Finding the strain along [001] under uniaxial stress that gives HfO2 (Pca2_1) the desired density

Calculations with HSE06 in the unnamed code were used to determine at which strain along [001] under uniaxial stress the density of HfO2 (Pca2_1) comes to 10.51 g/cm³, within 0.01 g/cm³. Runs are available at -2.25, -1.5, -0.75 and 0 % and at no other settings, which means the setting in question can only be one of these.

The first run, at 0 %, gives 10.46 g/cm³. It is known that stretching a crystal usually lowers its density. With the current value too low, this pointed the search toward -1.5 %, and the run there gave 10.55 g/cm³. Drawing a straight line through the two most recent points puts the target at roughly -0.83 %, and the run at -0.75 %, the nearest available setting, yields 10.51 g/cm³. This satisfies the tolerance, and the search is complete.